The task is to determine at which pressure the volume per atom of NiPtRu2 (P2/m) comes to 13.334 Å³ within 0.030 Å³. Each run is a PBE calculation in VASP 6.6.1. Only the settings 0, 3, 6 and 12 GPa are open to calculation, so the search proceeds over this list alone.

Starting at 0 GPa, we find 13.629 Å³.

At this stage the value is too high. It is known that pressure lowers the volume per atom, and so the setting 6 GPa should bring the value closer to the target. The run gives 13.339 Å³. The result is within the tolerance of the target, so we stop here, having made two runs.